### Target density of GeO2 (rutile) and the corresponding pressure

For GeO2 (rutile), the pressure that brings the density to 6.250 g/cm³ within 0.010 g/cm³ was sought through calculations with PBEsol in VASP. The settings available for the runs are limited to 0, 2, 4 and 8 GPa.

The search was begun at 0 GPa, where 6.144 g/cm³ was obtained. Because pressure raises the density, a value that is too low indicates on which side the next setting should lie. Accordingly, 4 GPa was tried, with a result of 6.250 g/cm³. The target of 6.250 g/cm³ was thus met within the tolerance, and no further runs were made.